The runs below seek the biaxial strain in the (0001) plane at which ZnIn5 (R32) has a volume per atom of 25.410 Å³, within 0.010 Å³. All of them were carried out with MACE-MPA-0 in MACE 0.3.16. Calculations in this data set can be run only at -0.5, 0, +0.5 and +1 %, and no intermediate settings are available.

The first run, at 0 %, gives 25.487 Å³. The value so far was too high, and since stretching a crystal usually gives it more volume, the search moved to -0.5 %, which gave 25.412 Å³. With this the search was complete, since the result is within the tolerance.